**Determination of the biaxial strain in the (0001) plane at which Mg2TiGeO6 (R3) attains a target minimum direct gap**

For Mg2TiGeO6 (R3), the biaxial strain in the (0001) plane giving a minimum direct gap of 3.124 eV, with a tolerance of 0.008 eV, was searched for. The calculations were carried out at the PBE level using VASP. For this search, computations are limited to the settings -1.6, -0.8, 0, +0.8 and +1.6 %.

The search was started at 0 %. The result was 3.210 eV.
With the value above the target and only one run available, a second point was required. At -0.8 %, 3.251 eV was obtained.
According to a straight line through the last two runs, the target lies at about +1.68 %. The closest setting available, +1.6 %, gave 3.122 eV.
The target is reached at +1.6 %, with 3.122 eV. The search was thus completed after three runs.

All runs described above are listed in the table below in the order in which they were performed.

| strain (%) | minimum direct gap (eV) |
|---|---|
| 0 | 3.210 |
| -0.8 | 3.251 |
| 1.6 | 3.122 |